**The maximum zone-centre phonon frequency without LO shift of crystals of space group Cm: locating a match**

We search among 8 crystals of space group Cm for one with a maximum zone-centre phonon frequency without LO shift of 590.9 cm⁻¹ within 30.0 cm⁻¹, computing one candidate after the other with PET-OMat-S in UPET.

For each candidate, the table gives the mean nearest-neighbour distance known from earlier calculations.

| candidate | mean nearest-neighbour distance (Å) |
|---|---|
| NbVMoO8 | 1.7991 |
| Sc2Sn2Se5 | 2.7258 |
| TaNbAl2O8 | 1.8803 |
| Al3B3P2N4 | 1.6871 |
| Au3Sn2Sb2 | 2.8648 |
| HfNbVO6 | 2.0032 |
| AlB3Bi2As2 | 2.2225 |
| AlIn4BAs5P | 2.4278 |

Earlier results for crystals of space group Cm show that those with a larger mean nearest-neighbour distance mostly have a lower maximum zone-centre phonon frequency without LO shift. We use this to guide the choice. First we compute HfNbVO6 and find a maximum zone-centre phonon frequency without LO shift of 773.1 cm⁻¹. Since the value is too high, we choose AlB3Bi2As2, with a larger mean nearest-neighbour distance of 2.2225 Å, and obtain 596.3 cm⁻¹. The result satisfies the target 590.9 cm⁻¹, so the search ends here. It takes two runs.